# Finding a wanted maximum zone-centre phonon frequency without LO shift among crystals of space group Pmm2 that contain nickel

The task is to identify, from 12 crystals of space group Pmm2 that contain nickel, a crystal whose maximum zone-centre phonon frequency without LO shift equals 347.8 cm⁻¹ within 5.0 cm⁻¹. I proceed candidate by candidate, calculating the maximum zone-centre phonon frequency without LO shift with MACE-MPA-0 in MACE 0.3.16. The following table shows the mean atomic mass for each candidate, known in advance.

```
candidate    mean atomic mass (u)
AlNiCuRh                     63.0
Fe2Ni2PdPt3                 115.1
MnFe2Ni6Pt3                  92.0
CoNiRu                       72.9
Co6NiRh                      64.4
Ni3Si2Ge                     50.8
NiIrW2                      154.6
Al4Ni2CuIr                   60.1
FeCo2Ni4Cu                   59.0
Al5NiAg2                     51.2
CoNiPt2                     126.9
Ti2Al3Ni                     39.2
```

In earlier results for crystals of space group Pmm2 that contain nickel, the mean atomic mass and the maximum zone-centre phonon frequency without LO shift have mostly moved in opposite directions, a higher mean atomic mass going with a lower maximum zone-centre phonon frequency without LO shift. I follow this trend in picking the next candidate.

The search starts with CoNiRu. Its maximum zone-centre phonon frequency without LO shift is 228.8 cm⁻¹.

As the value is too low, I went on to Ti2Al3Ni, whose mean atomic mass of 39.2 u is lower. The calculation gives 347.5 cm⁻¹.

That matches the target of 347.8 cm⁻¹, and the search among the crystals is complete.